# Finding the biaxial strain in the (001) plane at which WSnO5 (Pm) reaches a given minimum direct gap

The task is to determine at which biaxial strain in the (001) plane the minimum direct gap of WSnO5 (Pm) comes to 1.030 eV within 0.008 eV. Each run is a PBEsol calculation in the unnamed plane-wave code. In this exercise the calculations can be carried out only at the settings -1.6, -0.8, 0, +0.8 and +1.6 %, so the answer must be chosen from among these values.

At 0 %, the starting point, the result is 1.098 eV. This is too high, and a single run does not tell us which way to go, so we make a second run at +1.6 %. It gives 1.013 eV. The results at 0 % and +1.6 % bracket the target, so we choose +0.8 % between them. This gives 1.055 eV. The search therefore ends without a setting that satisfies the tolerance. Between the neighbouring settings +0.8 % and +1.6 % the result passes through the target of 1.030 eV, but neither run lands close enough to it. The best we can offer is +1.6 %, with 1.013 eV. Interpolating linearly between the two results, we would expect to reach the target at about +1.28 %.